Our aim was to locate the pressure at which ZnSe (zinc blende) has a volume per atom of 22.535 Å³, allowing a deviation of 0.030 Å³, and we did this through a series of N12-SX calculations in VASP. The set of settings we were able to run comprises 0, 0.5, 1 and 2 GPa and nothing else.

The search opened with a run at 0 GPa, which gave 22.845 Å³. Since pressure lowers the volume per atom, and the value found so far was too high, the search shifted to 0.5 GPa, where the result was 22.691 Å³. Drawing a straight line through the two most recent results puts the target near 1.01 GPa. We therefore chose 1 GPa, which is as close as the settings allow, and found 22.546 Å³. This lies within the tolerance, so the search ended here after three runs.